Among 11 crystals of space group P-6m2, the aim is a Fermi velocity of 6.754 ×10⁵ m/s (tolerance 0.100 ×10⁵ m/s). Candidates are calculated one by one using optB88-vdW in VASP. Prior relaxation of the structures used PBEsol.

Each candidate's mean atomic mass, known in advance, is given in the table.

| candidate | mean atomic mass (u) |
|---|---|
| Cu3Ru | 72.93 |
| AlInP2 | 50.94 |
| InCuPd2 | 97.80 |
| ZrWC2 | 74.77 |
| TiMoN2 | 42.96 |
| CuPd2Sb | 99.54 |
| CuPd2Sn | 98.77 |
| CuPd2Bi | 121.34 |
| Cu3Pt | 96.43 |
| NiCu3 | 62.33 |
| CoCu3 | 62.39 |

Among crystals of space group P-6m2, previous calculations indicate that those with a higher mean atomic mass tend to have a higher Fermi velocity. The search uses this trend.

1. The first candidate is NiCu3, with a Fermi velocity of 5.707 ×10⁵ m/s.
2. The value is too low. Next comes ZrWC2, with a higher mean atomic mass of 74.77 u, giving 3.058 ×10⁵ m/s.
3. ZrWC2 departs from the rule of thumb, as its result lies further from the target. Factors beyond mean atomic mass play a role. Since the value lies below the target, we choose CuPd2Bi, a crystal with a higher mean atomic mass (121.34 u). It returns 6.730 ×10⁵ m/s.

The search concludes with this crystal, which matches the target.